For TiTaSi2 (Cmmm), the biaxial strain in the (010) plane is adjusted until the Fermi velocity comes to 4.56 ×10⁵ m/s, within 0.01 ×10⁵ m/s. The Fermi velocity is calculated with PBEsol in FLEUR. Geometries were taken from an LDA relaxation done beforehand. Runs are available only at -0.8, 0, +0.8 and +1.6 %.

The first setting is 0 %. It gives 4.60 ×10⁵ m/s. This lies above the target. A single run cannot show the trend, so the next run is at +1.6 %. The result is 4.52 ×10⁵ m/s. From a straight line through the last two runs, the target lies at about +0.80 %. At +0.8 %, the nearest setting, the result is 4.56 ×10⁵ m/s. This value lies close enough to the target of 4.56 ×10⁵ m/s. The search is complete.

The table below lists all runs described above, in the order in which they were made.

```
strain (%)  mean Fermi velocity (×10⁵ m/s)
0                                     4.60
1.6                                   4.52
0.8                                   4.56
```